# Search over the strain along [111] under uniaxial stress for a desired band gap of CdTe (zinc blende)

The target is a band gap of 0.609 eV for CdTe (zinc blende), to within 0.004 eV. Runs with PBEsol in FLEUR MaX-R8.1 at different values of the strain along [111] under uniaxial stress are used to locate it. We were able to run the calculations at -3, -2, -1 and 0 %, and at no other settings.

The initial setting is 0 %, and it gives 0.640 eV.

The starting setting was at one end of the range, and the value it produced is too high. This leaves only settings on one side to try. We therefore continue with -1 %, which yields 0.608 eV.

Since this matches the target of 0.609 eV within the tolerance, no further runs are needed.